To find at which strain along [001] under uniaxial stress the uniaxial stress of Sn2Bi2O7 (Fd-3m) comes to -4.13 GPa, within 0.40 GPa, we ran calculations with PBE in VASP. The available settings are limited to -2, -1, +1 and +2 %, and no runs are possible between or beyond them.

At +1 %, the first calculation gives 1.94 GPa. The value so far is too high. Since more stretching needs more tensile stress, the next run moves to -1 %, which gives -1.95 GPa. A linear estimate from the last two runs puts the target at about -2.1 %. We run the nearest available setting, -2 %, and get -3.92 GPa. This is within the tolerance, so the search ends here after three runs.

All of the runs described above appear in the table below, listed in order of execution.

```
strain (%)	uniaxial stress (GPa)
1	1.94
-1	-1.95
-2	-3.92
```